Which of the crystals of space group I4/mmm has the wanted elastic constant C44

I looked for a crystal among 16 crystals of space group I4/mmm whose elastic constant C44 is 74 GPa, allowing 5 GPa either way, using PET-OMat-S in UPET on one candidate at a time. Below is the volume per atom of each candidate, taken from earlier calculations.

| candidate | volume per atom (Å³) |
|---|---|
| NbW4 | 16.54 |
| SrMnBiAs | 27.08 |
| CsTi2P2 | 27.11 |
| LaMn4Ga8 | 16.09 |
| ZrH2 | 9.15 |
| NbSi2 | 14.88 |
| La2FeO4 | 13.93 |
| TaNb2W5 | 16.85 |
| Hf2TiC3 | 11.84 |
| Co2Cu | 11.18 |
| Co2Ni | 10.81 |
| Ag5Pd3 | 16.77 |
| VCo2Si2 | 12.51 |
| Ba3Sn2O7 | 16.09 |
| SrCu2S2 | 17.97 |
| Fe4Co3Ni | 11.47 |

The choice is guided by earlier results for crystals of space group I4/mmm, where a larger volume per atom has mostly come with a lower elastic constant C44.

1. For SrMnBiAs, the first candidate, I get 16 GPa.
2. Too low, so I move to a smaller volume per atom and pick SrCu2S2 (17.97 Å³). The result is 18 GPa.
3. The result is too low. Next is Hf2TiC3, whose volume per atom is smaller at 11.84 Å³, and it gives 151 GPa.
4. Drawing a straight line through the two most recent results, the target corresponds to a volume per atom of roughly 15.39 Å³. Of the candidates left, NbSi2 (14.88 Å³) is nearest, and its result is 147 GPa.
5. The result is too high. Next is TaNb2W5, whose volume per atom is larger at 16.85 Å³, and it gives 74 GPa.

That matches the target of 74 GPa, so the search ends here after five runs.